**Finding the share of Hf replaced by Ti at which ZrHf3TeSe7 (single layer) reaches a target lattice parameter a**

At what share of Hf replaced by Ti is the lattice parameter a of ZrHf3TeSe7 (single layer) equal to 3.6549 Å, within 0.0090 Å? We answer with MACE-MPA-0 runs in MACE. Runs are possible only at 0, 33.3, 66.7 and 100 %.

The first run, at 66.7 %, gives 3.7049 Å. This is too high, and one run cannot show which way to go, so a second run is made at 33.3 %. It gives 3.7709 Å. A linear estimate gives about 92 %. The nearest setting that can be run is 100 %. It gives 3.6528 Å. Close enough to 3.6549 Å, within the tolerance. Done.